The band gap of 12 crystals of space group R3 is calculated one candidate at a time, with PW91 in GPAW 26.7.0, until one reaches 1.768 eV within 0.200 eV. The structures used here were relaxed with PBEsol in advance.

Each candidate is listed with its known mean atomic mass:

| candidate | mean atomic mass (u) |
|---|---|
| Al3Pt4Ge | 116.74 |
| Fe2RuBiO6 | 51.77 |
| NaLiNb2O6 | 31.17 |
| Li4TaNb2BiO12 | 39.77 |
| NaLiTiMoO6 | 26.97 |
| Y2ScBiO6 | 52.77 |
| Al3GaO6 | 24.67 |
| Sc2GaInSe6 | 74.83 |
| Y3ScO6 | 40.77 |
| ScIn3O6 | 48.54 |
| Li2BiSbO6 | 44.06 |
| Li2NbVO6 | 25.37 |

Earlier results for crystals of space group R3 show that a higher mean atomic mass mostly goes with a smaller band gap. This guides the choice of candidates.

First candidate: NaLiTiMoO6. Its band gap comes out as 2.236 eV. This is too high, so the next candidate has a higher mean atomic mass: Li4TaNb2BiO12, with 39.77 u. It gives 1.867 eV. The result is within the tolerance. This crystal is the one sought, found after two runs.